I looked for a crystal among 14 crystals that contain molybdenum whose mean nearest-neighbour distance is 2.453 Å, allowing 0.010 Å either way, using r2SCAN+rVV10 in VASP on one candidate at a time. Below are the candidates with their known mean atomic mass.

```
candidate	structure	mean atomic mass (u)
Mo4Te5Se2S	Cm	101
WMo6	Fmmm	109
PdMoTe4	P2/m	119
PdMoS4	Imma	55
WMoSe4	P3m1	99
TaMoSeS3	P3m1	75
WMoSe3S	P3m1	91
WMo3Te8	Pmm2	124
ReMoS4	Pm	68
NbW2MoSe8	P-6m2	99
Nb3AlRhMo3	Pmm2	87
Mo3SnS8	P-6m2	55
TaMoTeSe3	P3m1	107
Mo4Te4Se3S	Pm	97
```

I rely on a trend seen in earlier results for crystals that contain molybdenum: those with a higher mean atomic mass mostly have a larger mean nearest-neighbour distance.

The first run, on Mo4Te4Se3S, gives 2.570 Å.

To bring the value down I go to a lower mean atomic mass: TaMoSeS3 at 75 u gives 2.459 Å.

So this is the one, found after two runs.